Which share of F replaced by Cl gives LiF (rock salt) a mean nearest-neighbour distance of 2.23 Å, within 0.03 Å? We answer this with PBE calculations in Quantum ESPRESSO 7.5. We treat the settings as a discrete list: 0, 25, 50, 75 and 100 %. A run at any value outside this list is not possible.

Our first setting is 100 %. It gives 2.58 Å. Our first choice is the setting at one end of the range, and the result is too high. Only one side is left to search. We continue with 50 %, which gives 2.32 Å.

We fit a straight line to the last two runs and read off about 33 %. The run at 25 %, nearest to that, gives 2.22 Å. This is within the tolerance, so the search stops here.